Problem: at which biaxial strain in the (0001) plane does the volume per atom of Pt3TeSe5 (P3m1) reach 21.33 Å³, within 0.01 Å³? We answer this with rev-vdW-DF2 calculations in VASP 6.6.1. Calculations are available only at the following settings: 0, +0.8, +1.6 and +2.4 %.

The first run, at 0 %, gives 21.27 Å³.

Recall that stretching a crystal usually gives it more volume. The value so far being too low, the next run takes +0.8 %, and the result is 21.33 Å³.

This is within the tolerance, so the search ends.